# Finding a crystal among films with (100) faces that has the wanted work function

The aim is to find, among 15 films with (100) faces, one with a work function of 4.765 eV, within 0.100 eV. We calculate the work function for one candidate at a time with PBE in SIESTA. Earlier calculations have already provided the mean nearest-neighbour distance for all candidates. They are:

| candidate | crystal structure | film | mean nearest-neighbour distance (Å) |
|---|---|---|---|
| CsRb4Ca2As3(100) | I4/mmm | 8.2 Å | 3.296 |
| Al3Sn(100) | I4/mmm | 6.4 Å | 2.973 |
| RbHg2(100) | Imma | 5.3 Å | 3.220 |
| Ag3Sn(100) | Pmmn | 4.9 Å | 2.992 |
| SrLaNi4Si4(100) | – | 8 Å, Sr at the surface | 2.434 |
| Cu6Pt(100) | C2/m | 8.6 Å | 2.528 |
| AlNi2As(100) | Pmn2_1 | 7.0 Å | 2.351 |
| NiPtSiGe(100) | Pmn2_1 | 7.1 Å | 2.365 |
| VNi4Si2Ge(100) | – | 9 Å, V at the surface | 2.344 |
| Ni2PI(100) | Pmn2_1 | 3.5 Å | 2.200 |
| Ti2Al3Ga3(100) | – | 8 Å, Al at the surface | 2.705 |
| AlCoNi3Pt(100) | – | 13 Å, Al at the surface | 2.502 |
| CoNiSi4(100) | C2/m | 12.3 Å | 2.313 |
| RhIrO4(100) | Cmmm | 12.8 Å | 1.962 |
| W3Mo2(100) | C2/m | 3.5 Å | 2.486 |

The choice is guided by earlier results for films with (100) faces, where the work function is mostly smaller when the mean nearest-neighbour distance is larger. First up is AlCoNi3Pt(100). Its work function comes out at 4.573 eV. Since that is too low, we pick SrLaNi4Si4(100), whose mean nearest-neighbour distance is smaller at 2.434 Å. Its result is 3.278 eV. Against the rule of thumb, SrLaNi4Si4(100) moved the result away from the target. The mean nearest-neighbour distance clearly isn't the whole story, so the search goes on. Since that is too low, we pick RhIrO4(100), whose mean nearest-neighbour distance is smaller at 1.962 Å. Its result is 6.148 eV. Going by a linear estimate through the last two results, the target needs a mean nearest-neighbour distance of about 2.189 Å. Next is Ni2PI(100), closest at 2.200 Å, which gives 4.807 eV. So this is the crystal we were looking for.